**Biaxial strain in the (001) plane as a means of setting the density of NbVZnCdO7 (P1)**

For NbVZnCdO7 (P1), we seek the biaxial strain in the (001) plane that brings the density to 4.44 g/cm³, allowing a deviation of 0.01 g/cm³. The values come from the chgnet package calculations with CHGNet 0.3.0. Calculations are available at -3, -2, -1 and 0 % and at no other settings.

At 0 %, the starting point, the result is 4.40 g/cm³. It is known that stretching a crystal usually lowers its density. Given a value that is too low, the search turns to -1 %, where the result is 4.44 g/cm³. That is close enough to the target of 4.44 g/cm³, so no further run is needed.